## Control of the density of HfCo2Si2 (I4/mmm) by pressure

We searched for the pressure at which the density of HfCo2Si2 (I4/mmm) equals 9.12 g/cm³ to within 0.01 g/cm³. All runs used PBEsol as implemented in VASP. No setting other than 0, 2, 4 and 6 GPa is accessible to the calculations.

The starting point was 4 GPa, which gave 9.20 g/cm³. So far the result is too high. It is known that pressure raises the density. The search therefore moves to 0 GPa. There the value is 9.04 g/cm³.

Drawing a straight line through the last two results gives about 2.0 GPa for the target. The closest setting available, 2 GPa, gave 9.12 g/cm³. This meets the tolerance. In total, the search required three runs.